The biaxial strain in its plane at which NbWSe2S2 (single layer) reaches a target density of states near the Fermi level

Calculations with LDA in PySCF 2.15.1 locate the biaxial strain in its plane at which the density of states near the Fermi level of NbWSe2S2 (single layer) comes to 0.477 states/eV per atom, accepting a deviation of 0.004 states/eV per atom. All crystal structures are relaxed beforehand with PBEsol. We compute this quantity only at -1.5, -0.75, 0, +0.75 and +1.5 %.

A first calculation at 0 % gives 0.507 states/eV per atom. A second run at +1.5 % gives 0.475 states/eV per atom. It is needed because the first value is too high and one run does not show which way to move. This run satisfies the tolerance and completes the search.